We looked for the strain along [100] under uniaxial stress that brings the volume per atom of MgZn5O6 (Cm) to 11.70 Å³ (tolerance 0.01 Å³), calculating with rigid-ion Morse in LAMMPS. The settings open to us are limited to -2.4, -1.2, 0, +1.2 and +2.4 %.

The run at −1.2 % comes out at 11.67 Å³.

At this stage the value is too low. Given that stretching a crystal usually gives it more volume, the next setting is +1.2 %, at 11.72 Å³.

From the last two runs, a linear estimate gives roughly +0.2 %. The run at 0 %, the closest available, yields 11.70 Å³.

This is close enough to 11.70 Å³, and the search ends after three runs.